### Determination of the pressure at which LuPb2AsO6 (P4/mmm) reaches a specified mean nearest-neighbour distance

The question addressed here is what pressure gives LuPb2AsO6 (P4/mmm) a mean nearest-neighbour distance of 2.096 Å, within 0.004 Å. It is answered by a sequence of PET-MAD-S 1.6 calculations in UPET 0.3.1. Calculations are available only at the following settings: 0, 5, 10, 15 and 20 GPa.

The search begins at 15 GPa, where the result is 2.049 Å. So far the result is too low. It is known that pressure usually brings the atoms closer together. The search therefore moves to 5 GPa, which yields 2.084 Å.

Linear estimation from the two latest results suggests a setting of about 1.6 GPa. The nearest one available, 0 GPa, returns 2.105 Å. The search ends without a setting that satisfies the tolerance. The results for 0 GPa and 5 GPa, which are adjacent among the available settings, bracket the target of 2.096 Å, yet both fall outside the tolerance. The nearest result is 2.105 Å, at 0 GPa. A straight line between the two points meets the target at approximately 2.1 GPa.

The table that follows gathers all of the runs described above, in their original order.

```
pressure (GPa),mean nearest-neighbour distance (Å)
15,2.049
5,2.084
0,2.105
```